Suppose we need a crystal with a density of 5.270 g/cm³, within 0.070 g/cm³, from a set of 9 crystals that contain antimony. Calculations with MACE-MPA-0 in MACE are done for one candidate after another. The mean atomic mass of each candidate is already known and is listed below.

```
candidate          mean atomic mass (u)
Ca4SbPO (Amm2)                     47.0
Ga2InSb2P (I-4m2)                  88.1
MnSnSbN (P3m1)                     77.4
Ga3Sb2As (P3m1)                    87.9
BSbO4 (P6_422)                     32.8
GaInSbAs (P222_1)                  95.3
Al2Ga2SbAs3 (Pm)                   67.5
NaSbSe2 (R-3m)                     75.7
In3SbAs2 (Cm)                     102.7
```

The choice is guided by a trend seen in earlier results for crystals that contain antimony: a higher mean atomic mass mostly comes with a higher density.

Starting with BSbO4, we obtain 3.659 g/cm³. The result is too low. Following the rule of thumb, we pick NaSbSe2, which has a higher mean atomic mass of 75.7 u, and obtain 4.713 g/cm³. Following a straight line through the previous two results leads to a mean atomic mass of about 98.4 u, so the next candidate is GaInSbAs, at 95.3 u. It gives 5.306 g/cm³. This is the crystal we wanted, and the search ended after three runs.